The question here is at which strain along [0001] under uniaxial stress the volume per atom of GaAlAs2 (R3m) reaches 23.149 Å³, to within 0.030 Å³. We answer it with PBEsol calculations in VASP. The available settings are 0, +1.2, +2.4 and +3.6 %. Any answer therefore has to be one of these values.

Our first calculation is at 0 %. The result is 22.816 Å³.

The result so far is too low. Since stretching a crystal usually gives it more volume, the next setting should lie on the side that corrects this, so we ran +2.4 %, which gave 23.153 Å³.

This result meets the target within the tolerance, so we stopped the search at this point.